Problem: at which pressure does the density of states near the Fermi level of ReMoSe4 (P-6m2) reach 0.571 states/eV per atom, within 0.005 states/eV per atom? Calculations with rev-vdW-DF2 in VASP answer this. Runs can be done only at 0, 1.5, 3 and 6 GPa.

Starting at 0 GPa, the result is 0.592 states/eV per atom.

At the outermost setting the value was already too high. The remaining settings therefore all lie on one side, and 1.5 GPa comes next, giving 0.571 states/eV per atom.

Since this lies within the tolerance of the target value, no further runs are needed.